Calculations in VASP with PBE are used here. They should find the biaxial strain in the (0001) plane at which SrHfCO (R3m) reaches a band gap of 0.841 eV, within 0.020 eV. Each run must use one of the listed settings. These are -2.4, -1.6, -0.8 and 0 %.

At −0.8 %, the first run gives 0.879 eV. That is too high. One run does not show which way to go. So a second run follows at −1.6 %. It gives 0.790 eV. So no available setting works. The neighbours −1.6 % and −0.8 % bracket 0.841 eV, but both results fall outside the tolerance. −0.8 % is closest, with 0.879 eV. A straight line through the two results meets the target at roughly −1.14 %.